### Finding the pressure that gives NaNbH3O (P-1) the wanted volume per atom

The aim of this search is the pressure that brings the volume per atom of NaNbH3O (P-1) to 10.830 Å³ within 0.100 Å³. All runs use PBE in the unnamed code. My runs are restricted to 0, 3, 6 and 9 GPa.

At 6 GPa I get 9.896 Å³.

The value so far was too low. Since pressure lowers the volume per atom, I moved to 3 GPa, on the side this points to, and obtained 10.842 Å³.

This is within the tolerance, so I stopped the search after two runs.

From interpolation between the runs, I put the exact point for 10.830 Å³ at about 3.04 GPa.